Which of these 12 crystals that contain magnesium has a minimum direct gap of 2.007 eV, within 0.200 eV? We'll check them one by one, using mBJ in VASP. Structures first, then these numbers. The structures were relaxed with HSE06. First, the mean atomic mass. We already have it for all of them:

| candidate | structure | mean atomic mass (u) |
|---|---|---|
| MgS | P3m1 | 28.2 |
| Mg5HgO6 | P-6m2 | 34.8 |
| MgAg2SnSe4 | I-42m | 84.3 |
| MgTaVO6 | Cm | 39.1 |
| MgWN2 | P6_3/mmc | 59.0 |
| Mg2GeSnO6 | C2/m | 33.6 |
| MgVSbO6 | Cm | 32.6 |
| MgCu2GeSe4 | I-4 | 67.5 |
| MgNbVO6 | Cm | 29.3 |
| Mg5ZnO6 | P-6m2 | 23.6 |
| MgCN2 | R-3m | 16.1 |
| Mg5CdO6 | P-6m2 | 27.5 |

For crystals that contain magnesium, a higher mean atomic mass mostly goes with a smaller minimum direct gap. That is what earlier results show. So it guides our choice.

For MgS, the minimum direct gap is 5.060 eV. That's our starting point. The value is too high, so we move to a higher mean atomic mass. We take MgWN2 (59.0 u) and get 1.981 eV. 1.981 eV for MgWN2. That's close enough to 2.007 eV, and we stop after two runs.